# Setting the mean nearest-neighbour distance of CuPt (R-3m) through the pressure

Here is the question. At which pressure does the mean nearest-neighbour distance of CuPt (R-3m) reach 2.5952 Å, within 0.0030 Å? We answer it with PBEsol calculations in VASP 6.6.1. Nothing between the listed points is computed. The available settings are 0, 5, 10, 15 and 20 GPa.

Start with 15 GPa. The value comes out at 2.5783 Å. Right now we are too low. From physics, pressure usually brings the atoms closer together. So the next run should use 5 GPa. That run gives 2.6115 Å. The last two runs define a straight line. That line reaches the target around 9.9 GPa. So we go to 10 GPa, which gives 2.5941 Å. That is close enough to the target. The search took three runs.